### Finding the pressure that gives VC (rock salt) a chosen Fermi velocity

At which pressure does the Fermi velocity of VC (rock salt) reach 4.98 ×10⁵ m/s, within 0.01 ×10⁵ m/s? This section answers the question with LDA calculations in VASP. The set of allowed settings is limited to 0, 3, 6 and 12 GPa.

We start at 0 GPa. This gives 4.81 ×10⁵ m/s. The first run was made at an extreme setting, and the result was below the target. This leaves settings on one side only. We therefore try 3 GPa next and obtain 4.86 ×10⁵ m/s. The last two runs define a straight line, which crosses the target at about 10.2 GPa. At 12 GPa, the nearest available setting, the result is 4.98 ×10⁵ m/s. That meets the target: at 12 GPa, the value is 4.98 ×10⁵ m/s.